Pressure as a control on the maximum zone-centre phonon frequency without LO shift of Al2Co (P-3m1)

We want the maximum zone-centre phonon frequency without LO shift of Al2Co (P-3m1) at 363 cm⁻¹, within 3 cm⁻¹. Calculations with MACE-MPA-0 in MACE tell us which pressure achieves this. Here the calculation accepts only a few settings, namely 0, 2, 4 and 8 GPa.

Our first setting is 4 GPa. It gives 333 cm⁻¹. Too low. With only one run we lack a direction, so we calculate at 0 GPa and find 300 cm⁻¹. We fit a straight line to the last two runs and read off about 7.6 GPa. The run at 8 GPa, nearest to that, gives 363 cm⁻¹. We are now within the tolerance, so no further run is needed. The search takes three runs in total.